A crystal with a band gap of 5.035 eV, to within 0.200 eV, is to be found among 9 crystals of three elements. Each candidate is calculated in turn with PBE in FLEUR MaX-R8.1. The structures used here were obtained beforehand by relaxation with PBEsol. The following table gives the known mean atomic mass of each candidate.

| candidate | structure | mean atomic mass (u) |
|---|---|---|
| CrMo7N8 | P3m1 | 52 |
| Mg2SiO4 | spinel | 20 |
| In4CN3 | Pm-3m | 64 |
| Li2WO4 | spinel | 37 |
| TaNb2N3 | P-3m1 | 68 |
| GaInO3 | R32 | 47 |
| Y2Ga3N5 | I4/mmm | 46 |
| LuVHg | I4mm | 142 |
| Zn4CdS5 | R3m | 53 |

Earlier results for crystals of three elements show that those with a higher mean atomic mass mostly have a smaller band gap. This was used to guide the choice of candidates.

The first candidate is TaNb2N3, and its band gap comes out as 0.000 eV.

A crystal with a lower mean atomic mass is required, as the last value is too low. Li2WO4, whose mean atomic mass is 37 u, yields 4.722 eV.

The last value lies below the target. Moving to a lower mean atomic mass, Mg2SiO4 (20 u) is calculated, and 5.044 eV is obtained.

The target of 5.035 eV is matched within the tolerance by this crystal, and the search was closed after three runs.